### Which strain along [001] under uniaxial stress brings Mg2GaAgTe4 (I-42m) to the wanted volume per atom

You wanted to know at which strain along [001] under uniaxial stress Mg2GaAgTe4 (I-42m) has a volume per atom of 32.500 Å³, to within 0.020 Å³. I ran r2SCAN+SOC in the unnamed code at several settings to find out. Only 0, +1.5, +3 and +4.5 % are available as settings for these runs.

First I tried 0 % and got 32.278 Å³. With the current value too low, and given that stretching a crystal usually gives it more volume, the sensible next step was +3 %. It produced 32.489 Å³. Since that falls inside the tolerance, no further runs were needed. In total it took two runs.